**Finding a target refractive index among crystals of three elements**

Starting from 11 crystals of three elements, candidates were calculated one by one with r2SCAN in the unnamed code to find one with a refractive index of 2.891, within 0.040.

The band gap of each candidate was known from earlier calculations and is listed below.

```
candidate     structure  band gap (eV)
AlSbO3              R3m          3.618
HfSi3O8            C222          5.380
MgSiO3             Cmcm          6.022
HfPbO3              R3m          3.536
TiPtSn     half-Heusler          0.979
RbInS2           I4/mcm          2.720
YAlO3              R-3c          5.671
MgGeP2            I-42d          1.733
CaGeO3              R-3          4.705
AlAgTe2           I-42d          1.692
Be4SO3            P-43m          3.345
```

Candidates were chosen using a trend seen in earlier results for crystals of three elements, where a larger band gap mostly came with a lower refractive index. First, HfPbO3 was calculated, giving 2.306. The result was below the target, and the next candidate was chosen with a smaller band gap. This was MgGeP2 (1.733 eV), which gave 2.895. The search ended here, since this crystal was the one being looked for.